Searching over the strain along [100] under uniaxial stress for a wanted volume per atom of Li2Al2SiGe3O12 (P1)

Our goal is a volume per atom of 10.911 Å³ for Li2Al2SiGe3O12 (P1), within 0.008 Å³, and the setting we can change is the strain along [100] under uniaxial stress. We find it by running PBE calculations in CP2K. It helps to know from the start that runs are possible only at -1.6, -0.8, 0, +0.8 and +1.6 % and at no setting in between.

To start, we run the calculation at 0 %. It gives 10.850 Å³.

Let us use what we know from physics. The current value is too low, and stretching a crystal usually gives it more volume. That points us toward +1.6 %, and the calculation gives 10.926 Å³.

The target lies between the results at 0 % and +1.6 %, so the next run is at +0.8 %, which lies between them. It gives 10.888 Å³.

Here no available setting gives the target. The neighbouring settings +0.8 % and +1.6 % give results on either side of 10.911 Å³, yet both fall outside the tolerance. The nearest result comes from +1.6 %, which gives 10.926 Å³. If we draw a straight line between the two results, it meets the target at about +1.28 %.